### Log: lattice parameter a of TaNbRu2 (P4mm) as a function of pressure

I am searching for the pressure that brings the lattice parameter a of TaNbRu2 (P4mm) to 3.0408 Å, within 0.0020 Å. Each run is a PET-MAD-S 1.6 calculation in UPET. For this, I am restricted to runs at 0, 2, 4 and 8 GPa.

At 0 GPa the result is 3.0517 Å.

The current value is too high, and pressure usually shortens the lattice parameters. That points me to 4 GPa, which came out at 3.0320 Å.

By a straight line through the last two results, the target lies at about 2.2 GPa. I ran the nearest setting, 2 GPa, and got 3.0413 Å.

This is within tolerance, so the search ends after three runs.